Adjustment of strain along [100] under uniaxial stress to reach a set mean nearest-neighbour distance for Si2GeSn (Cm)

The question was at which strain along [100] under uniaxial stress the mean nearest-neighbour distance of Si2GeSn (Cm) would be 2.4217 Å, with a tolerance of 0.0010 Å. It was answered by runs with LDA in VASP 6.6.1. The available settings were limited to -3.6, -2.4, -1.2 and 0 %, and no runs were made at other values.

The first run, at 0 %, gave 2.4234 Å. The result up to this point was too high. Because stretching a crystal usually moves its atoms apart, the setting was changed to -2.4 %. This gave 2.4130 Å. The target lay between the results at -2.4 % and 0 %, so -1.2 %, between the two, was tried next. It gave 2.4186 Å. Neither -1.2 % nor 0 % gave a result within the tolerance, although the two settings were neighbours and their results enclosed the target of 2.4217 Å. Of the two, 0 % was closer, with 2.4234 Å. The target would have been reached at about -0.4 % on a straight line between them.